## Strain along [11-20] under uniaxial stress required for a target transverse strain in AlGaPN (P3m1)

For AlGaPN (P3m1), the strain along [11-20] under uniaxial stress that gives a transverse strain of 0.39 % within 0.07 % is determined with PBEsol, using VASP 6.6.1. Only the settings -2.4, -1.2, +1.2 and +2.4 % are available for runs.

A first run is made at +1.2 % and gives −0.32 %. Because a crystal that is stretched in one direction usually shrinks across it, and the value so far is too low, the search was moved to −1.2 %. A value of 0.38 % was found. The result at −1.2 %, 0.38 %, is within the tolerance, so −1.2 % is taken as the answer.